To find a crystal among 10 crystals of space group P2/m with a maximum zone-centre phonon frequency without LO shift of 627 cm⁻¹ (within 30 cm⁻¹), candidates were calculated one after another at the PET-MAD-S 1.6 level using UPET. From earlier calculations, the mean nearest-neighbour distance is available for all candidates. These values are listed below.

| candidate | mean nearest-neighbour distance (Å) |
|---|---|
| TaW2MoSi8 | 2.60 |
| ZrWGe4O8 | 1.97 |
| WMo3N4 | 2.17 |
| AlAgB4C4 | 1.68 |
| La4N3F3 | 2.45 |
| ZrNbMo2 | 2.82 |
| GaAgB4C4 | 1.69 |
| Co2NiPbO4 | 1.94 |
| Ru3WO8 | 1.93 |
| Y2ScGaN4 | 2.26 |

Since earlier results for crystals of space group P2/m show that a larger mean nearest-neighbour distance mostly goes with a lower maximum zone-centre phonon frequency without LO shift, the candidates are chosen with this in mind.

We began with Ru3WO8, whose maximum zone-centre phonon frequency without LO shift comes out as 678 cm⁻¹. As the result is too high, ZrWGe4O8 was taken next because of its larger mean nearest-neighbour distance, 1.97 Å, and it gives 652 cm⁻¹. With this result, the search has found the crystal it was looking for, after two runs.